## Setting pressure to reach a chosen volume per atom in MgGeO2 (Amm2)

This brief records a search for the pressure that brings the volume per atom of MgGeO2 (Amm2) to 10.50 Å³, to within 0.08 Å³, using PET-OMat-S as implemented in UPET. The runs were restricted to 0, 5, 10 and 15 GPa, and no other settings can be evaluated.

The search begins at 0 GPa, which gives 12.07 Å³. At this stage the result is too high. It is known that pressure lowers the volume per atom. The search therefore moves to 10 GPa, where the value is 10.88 Å³. A straight line through the last two runs reaches the target at about 13.2 GPa. The nearest available setting, 15 GPa, gives 10.52 Å³. The value is sufficiently close to the target of 10.50 Å³, and the search is complete after three runs.